Goal: a mean nearest-neighbour distance of 2.1580 Å (tolerance 0.0020 Å) for HfTa2Mo3C6 (Pm), by adjusting the shear strain between [001] and [010]. Method: PET-OMat-S in UPET. My runs are restricted to a fixed set of settings, namely 0, +1.8, +3.6 and +5.4 %.

I started at 0 % and obtained 2.1821 Å. Because the first result was too high at the extreme setting, only one side of the range is left to search. I took +1.8 % next and obtained 2.1577 Å. The result lies within the tolerance of the target, so no further runs are needed. By interpolation between the runs, the value would equal 2.1580 Å at about +1.78 %.